I search 10 crystals of space group P-4m2 that contain fluorine for a formation energy of −1.10 eV/atom, within 0.08 eV/atom, calculating each candidate in turn with PBE in Quantum ESPRESSO. Earlier calculations provide the volume per atom for all candidates, as follows.

| candidate | volume per atom (Å³) |
|---|---|
| LuNbN2F2 | 12.1 |
| Ba2Hf2N3F3 | 15.9 |
| LuTaN2F2 | 12.1 |
| Ba2Zr2N3F3 | 16.2 |
| LuSbN2F2 | 12.9 |
| Cu2NF | 12.1 |
| Ti2HF | 11.5 |
| V2HF | 10.4 |
| LuVN2F2 | 11.7 |
| Cr2HF | 10.7 |

For crystals of space group P-4m2 that contain fluorine, earlier results link a larger volume per atom to a lower value of formation energy in most cases. I pick candidates with this in mind. For V2HF, the first candidate, the formation energy comes out as −0.58 eV/atom. That is too high, so I take a crystal with a larger volume per atom next: Ti2HF, whose volume per atom is 11.5 Å³. It gives −1.09 eV/atom. With this crystal the search is complete after two runs.